Aim: among 14 crystals of three elements, find one with a shear modulus of 71.6 GPa, within 4.0 GPa. Candidates are calculated one by one with PET-OMat-S in UPET.

Earlier calculations already provide the mean nearest-neighbour distances of the candidates, shown here:

| candidate | mean nearest-neighbour distance (Å) |
|---|---|
| MgCoO2 (R-3m) | 2.123 |
| Cs5Sr2Bi3 (I4/mmm) | 3.837 |
| Y2CN (R-3m) | 2.482 |
| InFe2Pb (Imm2) | 2.668 |
| Ni3Au2Sn2 (C2/m) | 2.583 |
| NiPdGe2 (Pmn2_1) | 2.441 |
| Mn4FeCo3 (P4/mmm) | 2.452 |
| Mg2HgTe3 (I-4m2) | 2.830 |
| PdWGe2 (P2_1) | 2.574 |
| In3SbAs2 (Imm2) | 2.710 |
| CoNi2Pt (Cmmm) | 2.574 |
| VWO5 (Pmm2) | 1.854 |
| MnFeP (P-62m) | 2.291 |
| LiSbTe2 (Fd-3m) | 3.052 |

The choice is guided by earlier results for crystals of three elements: a larger mean nearest-neighbour distance has mostly come with a lower shear modulus. First candidate: LiSbTe2, with a shear modulus of 17.8 GPa. Since the result falls short of the target, the next candidate is chosen with a smaller mean nearest-neighbour distance. This is MnFeP, with a mean nearest-neighbour distance of 2.291 Å, and its calculation yields 100.1 GPa. The result is too high. Next comes InFe2Pb, whose mean nearest-neighbour distance is larger (2.668 Å). It gives 35.3 GPa. A straight line through the two latest results reaches the target at a mean nearest-neighbour distance of about 2.457 Å. Next is Mn4FeCo3, the closest left at 2.452 Å, giving 96.1 GPa. This is too high. The next candidate should have a larger mean nearest-neighbour distance. Ni3Au2Sn2, at 2.583 Å, gives 22.9 GPa. A straight line through the last two results puts the target at a mean nearest-neighbour distance of about 2.496 Å. Of those left, Y2CN comes nearest (2.482 Å) and gives 73.6 GPa. The result meets the target of 71.6 GPa, which ends the search with this crystal.